### Solution sheet: strain along [100] under uniaxial stress and the density of Nb2WMo (Cmm2)

The target is a density of 11.43 g/cm³ for Nb2WMo (Cmm2), within 0.01 g/cm³. The setting to vary is the strain along [100] under uniaxial stress. Each run uses PET-MAD-S 1.6 in UPET. The choice of setting is limited to -0.8, 0, +0.8 and +1.6 %.

At 0 %, the first run gives 11.39 g/cm³. At this point the value is too low. The next setting follows from a known fact: stretching a crystal usually lowers its density. So we take -0.8 %. This gives 11.43 g/cm³. The result is close enough to 11.43 g/cm³. The search ends after two runs.